The Debye temperature is to be calculated, candidate by candidate, for 15 crystals of space group I-4 until one matches 740.30 K within 20.00 K. All runs use PET-OMAD-S in UPET. Below, each candidate is given with its mean nearest-neighbour distance from prior calculations.

```
candidate    mean nearest-neighbour distance (Å)
ZnGa2Se4                                  2.4269
AlInCu2Se4                                2.4207
ZrSnS4                                    2.4070
TiZnCuAgS4                                2.2997
MgAl2GeN4                                 1.9089
Al2CuAgS4                                 2.2954
GaInB2N4                                  1.7125
ZnCuAgSiSe4                               2.3749
In2CdSe4                                  2.6096
ZnHgSiSe4                                 2.3772
GaAg2BS4                                  2.1210
Ga2CdS4                                   2.3192
ZnAl2Te4                                  2.6362
ZnAg2GeTe4                                2.6572
Cd2SiGeP4                                 2.3362
```

Prior data on crystals of space group I-4 link a larger mean nearest-neighbour distance with a lower Debye temperature in most cases. This relation directs the search. The search begins with GaAg2BS4. Its calculated Debye temperature is 273.00 K. Since the value lies below the target, we choose GaInB2N4, a crystal with a smaller mean nearest-neighbour distance (1.7125 Å). It returns 770.62 K. Too high: the next candidate needs a larger mean nearest-neighbour distance. MgAl2GeN4, at 1.9089 Å, yields 750.36 K. The search concludes with this crystal, which matches the target.